At what biaxial strain in the (0001) plane does Al3In3As5P (P3m1) reach a density of 4.592 g/cm³, within 0.020 g/cm³? To find out, I run calculations with LDA in VASP. For reference, the settings that can be run are -3, -1.5, 0, +1.5 and +3 %. Values in between cannot be computed directly.

The first run, at 0 %, gives 4.701 g/cm³.
The value so far is too high. Since stretching a crystal usually lowers its density, the next run moves to +1.5 %, which gives 4.602 g/cm³.
With this result inside the tolerance, the search is complete after two runs.